The question here is at which pressure the change in volume per atom of Al2Ga5SbAs6 (R3m) reaches -3.8 %, within 0.5 %. We answer it with MACE-MPA-0 calculations in MACE. Keep in mind that runs are possible only at 2, 4, 6 and 8 GPa, and at no other setting.

First we try 4 GPa. The result is -5.3 %. Too low so far, and one run doesn't tell us the direction. We try 8 GPa next and get -9.3 %. Putting a straight line through the last two results puts the target at roughly 2.5 GPa. The closest setting is 2 GPa, and there we get -2.9 %. We end up with 2 GPa and 4 GPa, two neighbouring settings whose results bracket -3.8 % without either falling within the tolerance. The closer one is 2 GPa, at -2.9 %. A straight line between them crosses the target at about 2.8 GPa.

For reference, the table collects all of those runs in sequence.

| pressure (GPa) | change in volume (%) |
|---|---|
| 4 | -5.3 |
| 8 | -9.3 |
| 2 | -2.9 |